The aim is a maximum zone-centre phonon frequency without LO shift of 437.00 cm⁻¹ for TiPtSi (Pnma), with a tolerance of 0.60 cm⁻¹. The required biaxial strain in the (001) plane is located by a series of PBE calculations in the unnamed code. The settings considered here are restricted to -0.8, 0, +0.8 and +1.6 %.

An initial run is made at 0 % and results in 433.14 cm⁻¹. The result falls short of the target. A second run, at -0.8 %, is needed to establish the direction, and it gives 436.77 cm⁻¹. The target is thus reached within the tolerance, and the search was completed after two runs.